We run the unnamed code with rVV10 at several values of the strain along [100] under uniaxial stress until the minimum direct gap of WMo3O12 (Pm) lies within 0.02 eV of 2.49 eV. Runs are possible only at -1, 0, +1 and +2 %, and the search therefore stays within this set.

At 0 %, the first calculation yields 2.33 eV.

Too low. A single run gives no direction, so we add a run at −1 %, which yields 2.13 eV.

A linear estimate from the last two runs places the target near +0.8 %. We run at +1 %, the closest setting available, and obtain 2.49 eV.

The result meets the target of 2.49 eV within the tolerance, so the search stops here.